Among 14 crystals of space group Pna2_1, a crystal with a formation energy of −1.10 eV/atom, within 0.09 eV/atom, is sought. Each candidate is calculated in turn with r2SCAN using VASP.

Known values of mean atomic mass for all candidates are given below.

| candidate | mean atomic mass (u) |
|---|---|
| LiAlSe2 | 48.0 |
| VWC | 82.3 |
| LiInSe2 | 69.9 |
| Sc2O3 | 27.6 |
| AlAgO2 | 41.7 |
| CdTiO3 | 41.7 |
| InAlN2 | 42.5 |
| MgGeP2 | 39.7 |
| MgCl2 | 31.7 |
| BeSiN2 | 16.3 |
| TiWC | 81.2 |
| ScInN2 | 46.9 |
| MgGeN2 | 31.2 |
| ZnCl2 | 45.4 |

In earlier results for crystals of space group Pna2_1, the formation energy is mostly higher when the mean atomic mass is higher. This relation is used to select the next candidate. Candidate 1 is CdTiO3, and the result is −2.55 eV/atom. With the result too low, the search turns to a higher mean atomic mass. LiInSe2, with 69.9 u, gives −1.06 eV/atom. This crystal therefore meets the criterion, and the search stops after two runs.